Among 9 crystals of space group P-3m1, the search looks for a band gap of 4.763 eV, allowing 0.100 eV. Each candidate is calculated separately with PBE+U in SIESTA 5.4.2. All calculations start from structures relaxed earlier with PBEsol. Candidates, with their mean atomic mass as already known:

| candidate | mean atomic mass (u) |
|---|---|
| Mg2TiO4 | 22.92 |
| Ba3Hf2TiO9 | 64.06 |
| GaIn3Cu4O8 | 49.77 |
| Ba3HfTi2O9 | 55.35 |
| Al3GaCu4O8 | 33.30 |
| Sc3GaCu4O8 | 36.67 |
| Mg2GeO4 | 26.46 |
| Mg2SiO4 | 20.10 |
| Mg2SnO4 | 33.05 |

The search is guided by earlier results for crystals of space group P-3m1, in which a higher mean atomic mass mostly came with a smaller band gap.

1. First, Ba3Hf2TiO9 is calculated. Result: 2.843 eV.
2. This is too low, so the next candidate has a lower mean atomic mass: GaIn3Cu4O8, with 49.77 u. It gives 0.537 eV.
3. GaIn3Cu4O8 moved the value away from the target. The mean atomic mass is therefore not the only factor, and the search continues. Since the value is below the target, the search moves to a lower mean atomic mass. Mg2TiO4, at 22.92 u, yields 4.476 eV.
4. The last two results define a straight line that reaches the target at a mean atomic mass of about 20.96 u. The next candidate, Mg2SiO4 (20.10 u), gives 4.760 eV.

This crystal is the one sought, and the search stops after four runs.